To identify which of 11 cadmium-doped crystals that contain phosphorus has a change in volume per atom of 1.81 % within 0.05 %, we calculate the candidates one at a time with GFN1-xTB in tblite 0.8.0.

The table below lists the distance to the site's neighbours of each candidate from earlier calculations.

```
candidate    crystal structure                                                               defect  mean distance to neighbours (Å)
Al3As2P                   Imm2                                           Cd-doped, cell of 30 atoms                            2.686
Al4GaP5                    R3m                                           Cd-doped, cell of 30 atoms                            2.688
Al3AsP2                   Imm2                                           Cd-doped, cell of 30 atoms                            2.695
Al5As4P                    R3m                                           Cd-doped, cell of 30 atoms                            2.683
Al4Ga4As5P3                 Pm                                           Cd-doped, cell of 32 atoms                            2.641
Al2Ga2AsP3                Fmm2                                           Cd-doped, cell of 32 atoms                            2.663
Al4As3P                   Pmm2                                           Cd-doped, cell of 32 atoms                            2.681
AlP                zinc blende                                           Cd-doped, cell of 32 atoms                            2.696
GaInP2                   P-4m2                                           Cd-doped, cell of 32 atoms                            2.629
Ga3InP4                    R3m   Cd-doped, +3% biaxial strain in the (0001) plane, cell of 32 atoms                            2.605
GaP                        R3m  Cd-doped, +1.6% biaxial strain in the (111) plane, cell of 32 atoms                            2.616
```

Among cadmium-doped crystals that contain phosphorus, a larger distance to the site's neighbours mostly goes with a larger change in volume per atom in earlier results. We use this trend to choose the next candidate.

The first candidate, Cd-doped Al3AsP2, gives 2.11 %.

The value exceeds the target, and we choose Cd-doped Al4As3P, whose distance to the site's neighbours is smaller at 2.681 Å. It gives 1.96 %.

The straight line through the last two results meets the target at a distance to the site's neighbours of about 2.667 Å, so Cd-doped Al2Ga2AsP3, with 2.663 Å, comes next. It gives 1.93 %.

This is too high, so we turn to a crystal with a smaller distance to the site's neighbours: Cd-doped Al4Ga4As5P3, with 2.641 Å, gives 1.47 %.

Search terminated without result. From the results so far and the search rule, the sought crystal should have a distance to the site's neighbours between 2.641 Å and 2.663 Å. None of the untried candidates falls in this interval. Closest value obtained: 1.93 %, for Cd-doped Al2Ga2AsP3.